Searching among crystals of two elements for a target minimum direct gap

Which of 13 crystals of two elements has a minimum direct gap of 1.5 eV, to within 0.3 eV? To answer this, the minimum direct gap is calculated with TPSS in Quantum ESPRESSO for one candidate at a time. The crystal structures had been relaxed beforehand with r2SCAN.

Known values of the mean atomic mass for all candidates are collected in the table below.

```
candidate,structure,mean atomic mass (u)
WO3,P4/ncc,58
BeS,zinc blende,21
MgF2,fluorite,21
K3P,P6_3/mmc,37
CdF2,rutile,50
LaBr3,P6_3/m,95
LiF,rock salt,13
SiC,zinc blende,20
NaS,P6_3/mmc,28
LiF,zinc blende,13
B2O3,P3_121,14
ZnS,P6_3mc,49
MgO,rock salt,20
```

For crystals of two elements, earlier results suggest that a higher mean atomic mass usually accompanies a smaller minimum direct gap, and the candidates are chosen with this in mind.

For MgO, the first candidate, the calculation yields 5.1 eV.

This result is too high, so a crystal with a higher mean atomic mass is taken next: ZnS, with a mean atomic mass of 49 u. It gives 2.4 eV.

A straight line through the preceding two results meets the target at a mean atomic mass of approximately 59 u. The candidate closest to this is WO3, with 58 u, and it yields 1.3 eV.

This crystal thus satisfies the criterion, and the search ends here.